**Shear strain between [001] and [110] and the maximum zone-centre phonon frequency without LO shift of MgCu (CsCl type)**

The question addressed here is at which shear strain between [001] and [110] the maximum zone-centre phonon frequency without LO shift of MgCu (CsCl type) comes to 248.13 cm⁻¹ within 0.70 cm⁻¹. Calculations with r2SCAN in GPAW provide the answer. Runs can be carried out at 0, +0.75, +1.5 and +2.25 %, and at no other setting.

At 0 %, the initial run gives 245.76 cm⁻¹.

The value from the first run, made at the end of the available range, is too low. The search accordingly moves to the settings that remain on one side, beginning with +0.75 %, which gives 249.49 cm⁻¹. The search ends without a setting that satisfies the tolerance. The results for 0 % and +0.75 %, adjacent among the available settings, bracket the target of 248.13 cm⁻¹ without falling within the tolerance of it. The closest result is 249.49 cm⁻¹, obtained with +0.75 %. A straight line between the two results meets the target near +0.48 %.